The task is to identify which of 14 crystals that contain arsenic has a minimum direct gap of 1.119 eV within 0.080 eV. Candidates are calculated one after another with TPSS, using VASP. Prior to these calculations, all structures had been relaxed with r2SCAN. For all candidates, the mean atomic mass is available beforehand. The values are listed below.

```
candidate     structure  mean atomic mass (u)
MgSiAs2O8          Amm2                    28
Al5InSb5As           Cm                    78
TaNb2AsO10           Pm                    43
Ag3AsSe3            R3c                    91
Ga2AsP              R3m                    61
GaAl3As4             Cc                    56
AlGa3InSbAs4         Cm                    77
AlGa3InAs4P          Cm                    68
SrMg2AsP           P4mm                    48
CsHgAs3O6            R3                    59
CsAsI4             Cmmm                   119
Ag3AsS3             R3c                    71
NbAsO4              P-1                    39
AlIn6As5P2           Cm                    82
```

Earlier results for crystals that contain arsenic show that those with a higher mean atomic mass mostly have a smaller minimum direct gap. This was used to guide the choice of candidates.

A first calculation is performed for Ag3AsSe3 and yields a minimum direct gap of 1.238 eV. A crystal with a higher mean atomic mass is required because the result lies above the target. CsAsI4, with a mean atomic mass of 119 u, is calculated next and gives 1.092 eV. As this value lies within the tolerance of the target, the search among the crystals was concluded with this candidate.